The aim is a surface energy of 0.421 J/m² (tolerance 0.010 J/m²) for Ti2BrN (P-6m2), to be reached by varying the thickness of a film with (11-20) faces. Calculations use PBE in CP2K. Runs can be carried out only at 4.6, 6.2, 7.7 and 9.3 Å, with no intermediate settings.

The search begins at 4.6 Å, with a result of 0.489 J/m². The first run used a setting at one end of the available range and gave a value above the target, so only settings on one side remain. The next run, at 6.2 Å, gives 0.427 J/m². The search is complete after two runs, since this value matches the target within the tolerance.